Using PBE in VASP, we calculate the basal-plane product of resistivity and mean free path of 8 crystals of space group I4mm one by one until a value of 9.76 ×10⁻¹⁶ Ω m², within 0.10 ×10⁻¹⁶ Ω m², is found. The volume per atom of each candidate is known from earlier calculations and is listed in the following table.

| candidate | volume per atom (Å³) |
|---|---|
| HfTi2CN2 | 10.620 |
| SnSb | 31.070 |
| Co3NiRu | 11.720 |
| SnAs | 25.597 |
| HfNbCrN3 | 10.712 |
| NiRuSi3 | 12.677 |
| SnP | 22.727 |
| Zr2NbCN2 | 11.958 |

The choice of the next candidate follows a tendency seen in earlier results for crystals of space group I4mm, where a larger volume per atom mostly goes with a larger basal-plane product of resistivity and mean free path.

For SnP, the first candidate, the basal-plane product of resistivity and mean free path comes out as 8.98 ×10⁻¹⁶ Ω m². Because this is too low, the search moves to SnAs, a crystal with a larger volume per atom of 25.597 Å³. Its result is 9.50 ×10⁻¹⁶ Ω m². This is too low, so a crystal with a larger volume per atom comes next: SnSb, whose volume per atom is 31.070 Å³. It gives 9.80 ×10⁻¹⁶ Ω m². This crystal matches the target of 9.76 ×10⁻¹⁶ Ω m² within the tolerance and is the one that was looked for.